## A hunt through crystals that contain hafnium for a target band gap

Here the goal is a band gap of 1.081 eV, to within 0.040 eV, and the candidates are 10 crystals that contain hafnium. Using r2SCAN+rVV10 in VASP, we calculate them one at a time. The crystal structures were relaxed beforehand with PBE+D3(BJ), a different method from the one used for these values. To guide the search, the mean atomic mass of each candidate is listed below:

```
candidate            mean atomic mass (u)
Hf5Se2S8 (P-3m1)                     87.1
HfSnP2Br2 (Pm)                       86.5
Zr2Hf2SnS10 (P-3m1)                  65.2
ZrHfSnS6 (P3m1)                      64.5
HfSn3Se4S4 (Cm)                      81.6
ZrHf4TeSe9 (P3m1)                   109.6
ZrHf2Te3Se3 (Cm)                    118.7
HfTiBr2N2 (Pmm2)                     69.0
ZrHf3Se8 (P2/m)                     104.9
ZrHfSeS5 (Pm)                        63.6
```

Earlier results for crystals that contain hafnium offer a useful guide: those with a higher mean atomic mass mostly have a smaller band gap. The search begins with HfSnP2Br2, giving 0.000 eV. The value lies below the target. A crystal with a lower mean atomic mass should help, so ZrHfSnS6 (64.5 u) is next, giving 1.071 eV. That matches the target of 1.081 eV, so this crystal is the one the search was after.